Which of 12 crystals of space group P-4m2 has a band gap of 4.97 eV, within 0.10 eV, is determined by calculating the band gap of one candidate at a time with r2SCAN+SOC in the unnamed plane-wave code. The mean nearest-neighbour distance of each candidate is known from earlier calculations and is listed below.

<table>
<tr><th>candidate</th><th>mean nearest-neighbour distance (Å)</th></tr>
<tr><td>Th2AsPTe2</td><td>3.08</td></tr>
<tr><td>Al3AgAs2Se2</td><td>2.46</td></tr>
<tr><td>NbAl2W5</td><td>2.57</td></tr>
<tr><td>Sc3AgAs2Se2</td><td>2.61</td></tr>
<tr><td>ZnCdTe2</td><td>2.71</td></tr>
<tr><td>Ti2PdPtGe2</td><td>2.56</td></tr>
<tr><td>HgZnTe2</td><td>2.70</td></tr>
<tr><td>TiAl2W5</td><td>2.55</td></tr>
<tr><td>Hf3GeO8</td><td>1.99</td></tr>
<tr><td>YTaO4</td><td>2.10</td></tr>
<tr><td>ZrHf3O8</td><td>2.06</td></tr>
<tr><td>Al2W5Mo</td><td>2.55</td></tr>
</table>

Earlier results for crystals of space group P-4m2 show that those with a larger mean nearest-neighbour distance mostly have a smaller band gap. This guides the choice of candidates.

The first candidate is Ti2PdPtGe2, with a calculated band gap of 0.79 eV. With the value too low, the next choice is ZrHf3O8, whose mean nearest-neighbour distance of 2.06 Å is smaller. The calculation gives 4.95 eV. This lies within the tolerance, which identifies this crystal as the one sought.